The problem is to find which of 10 crystals with the rock-salt structure has an elastic constant C12 of 49 GPa, within 4 GPa. The elastic constant C12 is calculated with MACE-MPA-0 in MACE, for one candidate at a time.

Earlier work has established the volume per atom of all candidates. The values are as follows.

| candidate | volume per atom (Å³) |
|---|---|
| PbSe | 30.22 |
| ScN | 11.52 |
| ScAs | 20.70 |
| SnSe | 27.62 |
| GaN | 9.69 |
| InN | 12.93 |
| InP | 21.10 |
| ScP | 18.74 |
| ScSb | 25.56 |
| AsSe | 21.98 |

For crystals with the rock-salt structure, earlier results indicate that the elastic constant C12 is mostly lower where the volume per atom is larger. The choice of candidate is guided accordingly. We begin with PbSe, for which the calculation gives 17 GPa. The result falls short of the target. We therefore turn to ScSb, whose volume per atom is smaller at 25.56 Å³, and obtain 23 GPa. Too low a value calls for a smaller volume per atom. The next candidate is InP, at 21.10 Å³, and it yields 49 GPa. The value is within the tolerance of the target, and this crystal is the one sought.